Search over pressure for a wanted mean nearest-neighbour distance of NiSb (NiAs type)

The pressure at which the mean nearest-neighbour distance of NiSb (NiAs type) reaches 2.506 Å, within 0.005 Å, was determined by calculations with PBEsol in the unnamed code. No runs can be made at settings other than 0, 5, 10, 15 and 20 GPa.

First, a run at 20 GPa was made, giving 2.465 Å.

The run so far gave a value that is too low, and pressure usually brings the atoms closer together. This points towards 10 GPa, which was run next and gave 2.507 Å.

The tolerance is met by this value, so the search was concluded.

An interpolation between the runs places exactly 2.506 Å at about 10.24 GPa.